**Selection of a crystal from crystals of space group P3m1 that contain germanium by its elastic constant C44**

Using PBE in the unnamed code, we compute the elastic constant C44 of 12 crystals of space group P3m1 that contain germanium one by one until a candidate reaches 44 GPa within 2 GPa. Earlier calculations give the following values of formation energy for the candidates.

```
candidate  formation energy (eV/atom)
Si5GeC6                       -0.1529
Si5Ge                          0.0108
Si7Ge5                         0.0371
Si2Ge2SnC                      0.5526
Ge2Pb3C                        0.7718
Ge2Sn3C                        0.4848
SiGe11                         0.0230
Si3Ge2C                        0.3333
Si2Ge2PbC                      0.3355
Si4GeSn                        0.1097
Ge5Sn7                         0.0803
Ge11C                          0.2508
```

The choice of candidates follows a trend seen in earlier results for crystals of space group P3m1 that contain germanium. In these, a higher formation energy usually comes with a lower elastic constant C44. Ge11C comes first, with a calculated elastic constant C44 of 39 GPa. To bring the value up, we move to Si4GeSn, which has a lower formation energy (0.1097 eV/atom). Its result is 44 GPa. With this result inside the tolerance, the search identifies this crystal and concludes after two runs.